This section looks for the biaxial strain in the (0001) plane that brings the minimum optical phonon frequency of TiSiC2 (P6_3mc) to 89 cm⁻¹ within 2 cm⁻¹. Each run is a PBEsol calculation in Quantum ESPRESSO. Calculations are limited to this set: -1.5, 0, +1.5 and +3 %.

At 0 %, our first calculation gives 75 cm⁻¹. We are below the target and do not yet know which way to go, so we also run at -1.5 %. That gives 58 cm⁻¹.

Drawing a straight line through the last two results, the target lies near +1.2 %. The nearest available setting, +1.5 %, gives 88 cm⁻¹. The result lies within the tolerance, which completes the search.